This search goes through 15 crystals that contain gallium until one reaches a Debye temperature of 384.3 K within 10.0 K. Calculations use PET-OMat-S+D3(BJ) in UPET, one candidate at a time. Known values of the mean atomic mass for the candidates:

\begin{tabular}{lrr}
\hline
candidate & structure & mean atomic mass (u) \\
\hline
AlGa4In2N7 & Imm2 & 45.3 \\
Ga3InN4 & P-4m2 & 47.5 \\
GaIn5P6 & P3m1 & 69.1 \\
GaIn2Sb3 & I-4m2 & 110.8 \\
AlGa2In2AsP4 & Cm & 59.5 \\
Ga2In3P5 & C2 & 63.9 \\
Sc2Ga3InN6 & P3m1 & 41.5 \\
GaIn3S6 & P1 & 60.7 \\
Ga5InP6 & P3m1 & 54.1 \\
Ga4B2Sb3As3 & P3m1 & 74.2 \\
AlGa4AsP4 & Cm & 50.5 \\
AlGaInAs3 & P1 & 72.7 \\
GaInCu2O4 & R-3m & 47.0 \\
GaBAsN & Amm2 & 42.4 \\
GaF3 & R-3c & 31.7 \\
\hline
\end{tabular}

The choice of candidate follows a trend seen in earlier results for crystals that contain gallium: a higher mean atomic mass mostly comes with a lower Debye temperature.

Starting with GaIn5P6, we obtain a Debye temperature of 298.0 K.

Below the target, so the search turns to a lower mean atomic mass. Ga5InP6, at 54.1 u, yields 380.8 K.

This crystal matches the target of 384.3 K, and the search ends after two runs.